This search goes through 8 crystals that contain phosphorus, one at a time, until one shows an estimated Vickers hardness of 5.72 GPa within 0.80 GPa. Method: rev-vdW-DF2 in CP2K.

Known bulk modulus of the candidates, taken from earlier calculations:

| candidate | bulk modulus (GPa) |
|---|---|
| In3AsP2 (I-4m2) | 56.24 |
| In2BP3 (I-4m2) | 77.97 |
| BP (zinc blende) | 162.52 |
| BP (wurtzite) | 161.85 |
| Al2In2SbP3 (Amm2) | 61.12 |
| AlP (wurtzite) | 83.41 |
| B3AsP2 (Imm2) | 149.95 |
| Al3AsP2 (I-4m2) | 77.82 |

Guide for the choice: in earlier results for crystals that contain phosphorus, bulk modulus and estimated Vickers hardness mostly rise together, a higher bulk modulus with a higher estimated Vickers hardness. Starting with Al3AsP2: 6.75 GPa. Since the value is too high, Al2In2SbP3 is tried next for its lower bulk modulus of 61.12 GPa. It gives 4.92 GPa. Found after two runs: this crystal is within the tolerance of the target value.